Transverse speed of sound of crystals of three elements: search for a target value

The search looks among 10 crystals of three elements for one with a transverse speed of sound of 5.18 km/s, within 0.10 km/s. Candidates are calculated one by one with PBEsol in VASP.

The following values of volume per atom come from earlier calculations on the candidates.

```
candidate     structure  volume per atom (Å³)
Ga2InN3            P3m1                  12.7
Nb3Al2W3            R32                  16.0
CoNiW2             Pmmm                  12.8
TiNbN2             Pmm2                  10.1
CsKSe      half-Heusler                  43.0
LuVO4          I4_1/amd                  12.4
K3NaBr4           Pm-3m                  33.3
NbMoSi4          P4/mmm                  13.8
AlB2P3             Imm2                  14.2
InCuSe2            P3m1                  24.1
```

The choice among crystals of three elements is guided by earlier results. Within crystals of three elements, a larger volume per atom mostly comes with a lower transverse speed of sound.

1. For CoNiW2, the first candidate, the transverse speed of sound comes out as 2.90 km/s.
2. Since the value is below the target, TiNbN2 is chosen for its smaller volume per atom of 10.1 Å³. Its result is 5.19 km/s.

The search ends with this crystal, which meets the target of 5.18 km/s after two runs.